# Finding the biaxial strain in the (001) plane that gives CuO (P4_2/mmc) a chosen Fermi velocity

Calculations with WC in SIESTA are used to answer one question: at which biaxial strain in the (001) plane does CuO (P4_2/mmc) reach a Fermi velocity of 3.169 ×10⁵ m/s, within 0.005 ×10⁵ m/s? Runs can only be made at -2.4, -1.2, 0, +1.2 and +2.4 %.

At 0 %, the starting point, the value comes out as 3.108 ×10⁵ m/s.
Too low. Since one run gives no direction, the next run is at +1.2 %, and it yields 3.136 ×10⁵ m/s.
A straight line through the last two runs reaches the target at about +2.6 %. The nearest available setting is +2.4 %, which gives 3.170 ×10⁵ m/s.
This meets the target of 3.169 ×10⁵ m/s within the tolerance. The search took three runs.